## Searching crystals of space group Pa-3 for a target longitudinal speed of sound

Which of 8 crystals of space group Pa-3 has a longitudinal speed of sound of 5.88 km/s, within 0.07 km/s? Each candidate is calculated in turn. The calculations use PBE+D3(BJ) in VASP 6.6.1.

Earlier calculations supply the mean nearest-neighbour distance. The table gives it for every candidate.

```
candidate,mean nearest-neighbour distance (Å)
NiTe2,2.605
ZrSe2,2.697
TiS2,2.436
HfSe2,2.677
PtAs2,2.452
ZrTe2,2.903
RuSe2,2.470
HfS2,2.550
```

Earlier results for crystals of space group Pa-3 show a trend. Those with a larger mean nearest-neighbour distance mostly have a lower longitudinal speed of sound. This guides the choice. The rule applies only to crystals of space group Pa-3.

1. The first candidate is TiS2. Its longitudinal speed of sound comes out at 6.74 km/s.
2. That is too high. The next candidate has a larger mean nearest-neighbour distance. It is HfS2, with a mean nearest-neighbour distance of 2.550 Å. It gives 5.01 km/s.
3. The last two results define a straight line. It reaches the target at a mean nearest-neighbour distance of roughly 2.493 Å. RuSe2, at 2.470 Å, is the nearest remaining crystal. It yields 5.91 km/s.

RuSe2 reaches the target of 5.88 km/s with 5.91 km/s. That took three runs.